The share of Se replaced by S at which ZnIn2Se4 (P-42m) attains a given volume per atom

The question is at which share of Se replaced by S the volume per atom of ZnIn2Se4 (P-42m) reaches 24.593 Å³, within 0.200 Å³. Calculations with HSE06 in VASP answer it. Runs could be performed at 0, 25, 50, 75 and 100 % and at no other settings.

Starting at 75 %, the result is 25.095 Å³. With the value too high and only one run so far, a second run at 25 % is needed. It yields 26.785 Å³.

By a linear estimate from the last two runs, the target lies at about 90 %. The nearest setting, 100 %, yields 24.287 Å³. Neither 75 % nor 100 %, adjacent among the available settings, gives a result within the tolerance, although the target of 24.593 Å³ lies between them. The better of the two is 100 %, with 24.287 Å³. A straight line through both results meets the target at roughly 91 %.

The following table gives all runs in the order of their execution.

| share replaced (%) | volume per atom (Å³) |
|---|---|
| 75 | 25.095 |
| 25 | 26.785 |
| 100 | 24.287 |